Which of these 12 crystals that contain yttrium has a density of states near the Fermi level of 0.35 states/eV per atom, within 0.04 states/eV per atom? We calculate the density of states near the Fermi level with WC in ABINIT, one candidate at a time.

Before starting, it helps to look at what is already known. The volume per atom of each candidate has been calculated before and is given below.

```
candidate  structure  volume per atom (Å³)
YSe        rock salt                 23.09
YMg        CsCl type                 26.58
YSi2          P6/mmm                 18.67
YZn        CsCl type                 21.86
YC6            Pm-3m                  9.03
YB6            Pm-3m                  9.71
YS         rock salt                 20.40
YAs        rock salt                 23.81
YB2           P6/mmm                 11.86
YTl        CsCl type                 26.08
YHg        CsCl type                 24.68
YGa2          P6/mmm                 20.27
```

The search is guided by a trend seen in earlier results for crystals that contain yttrium, where a larger volume per atom mostly goes with a higher density of states near the Fermi level.

The search starts at YTl, and the density of states near the Fermi level we obtain is 0.70 states/eV per atom. To bring the result down, we pick a crystal with a smaller volume per atom, namely YS at 20.40 Å³. The calculation gives 0.44 states/eV per atom. The linear estimate gives a volume per atom of about 18.43 Å³. The nearest candidate left is YSi2, whose volume per atom is 18.67 Å³, and its result is 0.60 states/eV per atom. Here the rule of thumb fails: YSi2 takes us further from the target. The volume per atom alone does not decide the result, but we continue. Since we are above the target, we move to a smaller volume per atom. The candidate is YB2 (11.86 Å³), and it gives 0.33 states/eV per atom. So this crystal fits the target within the tolerance, and we stop here.